## Searching crystals that contain tin for a crystal with a wanted minimum direct gap

This search covers 13 crystals that contain tin and targets a minimum direct gap of 2.225 eV within 0.100 eV. The minimum direct gap is calculated for each candidate in turn, with MGGAC in VASP 6.6.1. We used structures previously relaxed at the r2SCAN level.

Each candidate's mean atomic mass is already available, as shown below.

| candidate | mean atomic mass (u) |
|---|---|
| PtSnS4 (P2/m) | 74 |
| Ba2TiSnS6 (P4mm) | 63 |
| Mg2GeSnO6 (R3) | 34 |
| Cd2SnO4 (Pbam) | 58 |
| Si7Sn (P-4m2) | 39 |
| HfSnPb2O6 (P4/mmm) | 81 |
| ZnSnSb2 (P-4m2) | 107 |
| SnO2 (rutile) | 50 |
| Mg2GeSnSe6 (R3) | 71 |
| Ca2SnO4 (Pbam) | 38 |
| Sn3P4 (P-43m) | 69 |
| Mg2SnO4 (Pbam) | 33 |
| TiSnBr6 (Fm-3m) | 81 |

In earlier results for crystals that contain tin, candidates with a higher mean atomic mass were mostly those with a smaller minimum direct gap. This informs which one we try next. Our first calculation, for Mg2GeSnSe6, yields 1.203 eV. Since the value falls short, we try Cd2SnO4, whose mean atomic mass is lower at 58 u. It gives 1.434 eV. The result is below the target. Next is SnO2, with a lower mean atomic mass of 50 u, giving 2.250 eV. This crystal fits the search, and no further candidates need to be checked.